Problem: find the share of Al replaced by Ga for which the calculated formation energy of Al2O3 (R-3c) lies within 0.0600 eV/atom of -3.0579 eV/atom. Method: SevenNet-0, in SevenNet. Only the following settings are available for runs: 0, 25, 50, 75 and 100 %.

We begin at 75 % and obtain -2.1473 eV/atom. This is too high, and one run cannot tell us which way to go. A second run at 100 % gives -1.8514 eV/atom. We moved away from the target, so the next run is at 50 %, on the opposite side. It gives -2.4472 eV/atom. The change was in the right direction but too small. Going further, to 0 %, we find -3.0449 eV/atom. That is within the tolerance, and the search is complete.